The aim is to find, among 14 crystals of space group I-42d, one with a band gap of 0.31 eV within 0.06 eV. Candidates are calculated one by one using AM05 in VASP 6.6.1.

The candidates, with their known values of mean atomic mass, are as follows.

| candidate | mean atomic mass (u) |
|---|---|
| AgGaS2 | 60.43 |
| ScCuS2 | 43.16 |
| SnSe2 | 92.22 |
| SiPbAs2 | 96.28 |
| CaSiAs2 | 54.50 |
| Ga2GeSe | 72.76 |
| LiAlO2 | 16.48 |
| GaAgTe2 | 108.20 |
| CdPbAs2 | 117.36 |
| Ga2GeS | 61.03 |
| SiSnAs2 | 74.16 |
| AlAgTe2 | 97.51 |
| ZnGeP2 | 49.99 |
| GaAuTe2 | 130.47 |

The search draws on a trend seen in earlier results for crystals of space group I-42d, where a higher mean atomic mass mostly comes with a smaller band gap.

First, SiPbAs2 is calculated, giving 0.00 eV. As the value falls short of the target, a crystal with a lower mean atomic mass is chosen next. This is SiSnAs2, at 74.16 u, and the result is 0.00 eV. Too low. The next choice is Ga2GeS, whose mean atomic mass of 61.03 u is lower, and it yields 0.70 eV. A straight line through the last two results puts the target at a mean atomic mass of about 68.35 u. Of the remaining candidates, Ga2GeSe comes closest (72.76 u), and it gives 0.34 eV. This is the crystal the search was looking for, so it ends here.